At which biaxial strain in the (10-10) plane does the mean nearest-neighbour distance of Si3Ge3N8 (R3) come to 1.780 Å, within 0.001 Å? This is answered with calculations in UPET, using PET-OMat-S. The only settings that can be computed are -1, 0, +1 and +2 %.

The first setting tried is 0 %. The calculation gives 1.774 Å. The last value was too low. It is known that stretching a crystal usually moves its atoms apart. We therefore try +2 %. With this setting the result is 1.786 Å.

The last two runs define a straight line. That line meets the target at about +1.0 %. The next run is at the nearest available setting, +1 %, and gives 1.780 Å. The result falls inside the tolerance. The search is complete.